GaInN2 (P-4m2): the shear strain between [110] and [001] required for a given mean nearest-neighbour distance

Calculations with PBE in CP2K 2026.2 were used to find the shear strain between [110] and [001] at which GaInN2 (P-4m2) has a mean nearest-neighbour distance of 2.0476 Å, within 0.0005 Å. The settings at which runs are possible are limited to 0, +1.8, +3.6 and +5.4 %.

The first run, at +1.8 %, gave 2.0441 Å.

Too low a value was obtained, and one run does not show which way to go. A second run at 0 % gave 2.0478 Å. The tolerance is met by this value, so the search was concluded.